At which pressure does the band gap of HfMoO5 (C2) hit 1.86 eV, within 0.01 eV? We find out by running PBE calculations in SIESTA 5.4.2. The choice is restricted to the settings we can actually run, which are 0, 2, 4 and 8 GPa.

First up is 0 GPa, giving 1.83 eV. Too low at the very first setting, which was already at the edge of the range. So the search can only continue on one side, and 2 GPa is the next stop. It returns 1.86 eV. The search ends here, since this is within the tolerance. Total: two runs.